Screening crystals of space group Fm-3m for a target minimum direct gap

The task is to find, among 10 crystals of space group Fm-3m, a crystal whose minimum direct gap is 2.42 eV within 0.04 eV. Each candidate is calculated in turn with revPBE, using GPAW. It should be borne in mind that the atomic positions and cell shapes come from a prior relaxation with PBEsol.

The mean atomic mass of each candidate is already known and is given in the table below.

```json
[
  {"candidate": "ZrHfPb2O6", "mean atomic mass (u)": 78.0},
  {"candidate": "SrTi2SnO6", "mean atomic mass (u)": 39.8},
  {"candidate": "K2SeBr6", "mean atomic mass (u)": 70.7},
  {"candidate": "BaSrTi2O6", "mean atomic mass (u)": 41.7},
  {"candidate": "ZrTiPb2O6", "mean atomic mass (u)": 64.9},
  {"candidate": "Ba2HfTiO6", "mean atomic mass (u)": 59.7},
  {"candidate": "Cs2AlInH6", "mean atomic mass (u)": 41.4},
  {"candidate": "Ba2ZrTiO6", "mean atomic mass (u)": 51.0},
  {"candidate": "SrCaTi2O6", "mean atomic mass (u)": 31.9},
  {"candidate": "SrTi2PbO6", "mean atomic mass (u)": 48.7}
]
```

We are guided by earlier results for crystals of space group Fm-3m: within this group, a higher mean atomic mass mostly goes with a larger minimum direct gap.

We begin with SrTi2SnO6, and its minimum direct gap is found to be 1.57 eV. That is too low, so we turn to a crystal with a higher mean atomic mass: ZrTiPb2O6, whose mean atomic mass is 64.9 u. It gives 2.53 eV. The straight line through the last pair of results reaches the target at a mean atomic mass of about 62.0 u. We therefore take Ba2HfTiO6, whose mean atomic mass is 59.7 u, and find 2.51 eV. Too high, so a lower mean atomic mass is wanted. We take Ba2ZrTiO6 (51.0 u), which yields 2.42 eV. So this is the crystal we were seeking, and no further candidates need be examined.